This search looks for the thickness of a film with (010) faces that brings the mean nearest-neighbour distance of NiCu5 (Cmmm) to 2.5333 Å within 0.0004 Å. All runs use EAM in LAMMPS 22 Jul 2025. Only the settings 5.3, 10.6, 15.9 and 21.2 Å were available for the runs.

A first run is made at 5.3 Å and gives 2.5247 Å. With the first setting already at the limit of the range and its result too low, every remaining candidate lies on one side. Next in line is 15.9 Å, with a result of 2.5316 Å. Moving in the right direction but falling short, the search continues at 21.2 Å, which gives 2.5335 Å. With this value inside the tolerance, the search stops after three runs.